Which of 14 crystals of space group P3m1 that contain sulfur has a minimum direct gap of 1.85 eV, within 0.10 eV? We answer this by calculating the minimum direct gap with HSE06 in VASP, one candidate after the other. For each candidate, the mean nearest-neighbour distance is already available from earlier calculations. The values are as follows.

| candidate | mean nearest-neighbour distance (Å) |
|---|---|
| MgZnS2 | 2.3754 |
| Cd5HgSe2S4 | 2.5726 |
| CdS | 2.5500 |
| ZnHgSeS | 2.4339 |
| CdHgSeS | 2.5868 |
| MgHgS2 | 2.4854 |
| Cd3Se2S | 2.6036 |
| Zn5HgSe2S4 | 2.3820 |
| ZnS | 2.3503 |
| HgPbSeS | 2.6854 |
| Zn3Se2S | 2.4064 |
| AlAgS2 | 2.4115 |
| Mg5HgSe2S4 | 2.4771 |
| MgS | 2.4480 |

The search is guided by a trend seen in earlier results for crystals of space group P3m1 that contain sulfur. Those with a larger mean nearest-neighbour distance mostly have a smaller minimum direct gap. First up is Zn3Se2S, with a result of 2.46 eV. The target lies below this result, so the search continues with MgS, which has a larger mean nearest-neighbour distance of 2.4480 Å. It yields 4.54 eV. With MgS, the value moved away from the target instead of toward it. The mean nearest-neighbour distance alone does not decide the outcome, and we continue. Since the value is too high, we pick HgPbSeS, whose mean nearest-neighbour distance is larger at 2.6854 Å. The calculation gives 1.33 eV. The result is below the target. We move to a crystal with a smaller mean nearest-neighbour distance, Cd3Se2S at 2.6036 Å, and obtain 1.57 eV. From a straight line through the last two points, the target should lie near a mean nearest-neighbour distance of 2.5082 Å. Among the remaining candidates, MgHgS2 (2.4854 Å) is closest, and it yields 1.75 eV. That settles it after five runs: this crystal is the one we were looking for.